The aim is to find the pressure giving Cu2SbBr (P3m1) a volume per atom of 22.197 Å³, accurate to 0.060 Å³. Each run is a PBE+D3(BJ) calculation in VASP 6.6.1. We can run calculations at 0, 0.5, 1 and 2 GPa and at no other settings.

The first run, at 1 GPa, gives 22.703 Å³. The value so far is too high. Since pressure lowers the volume per atom, the next run moves to 2 GPa, which gives 22.203 Å³. That is within the tolerance, and the search is complete.